We searched for the pressure that gave Cu (fcc) a mean nearest-neighbour distance of 2.4803 Å, within 0.0010 Å. The calculations used LDA in Quantum ESPRESSO. The available settings were 0, 1.5, 3 and 6 GPa. No others could be used.

The first run was at 3 GPa. It gave 2.4739 Å. Pressure usually brings the atoms closer together. The value so far was too low, so this fixed the side to search. We ran 0 GPa and obtained 2.4859 Å. We drew a straight line through the last two results. It hit the target near 1.4 GPa. We ran the closest setting, 1.5 GPa, and got 2.4799 Å. This was within the tolerance. The search stopped.

Here is the full record of runs, from first to last.

| pressure (GPa) | mean nearest-neighbour distance (Å) |
|---|---|
| 3 | 2.4739 |
| 0 | 2.4859 |
| 1.5 | 2.4799 |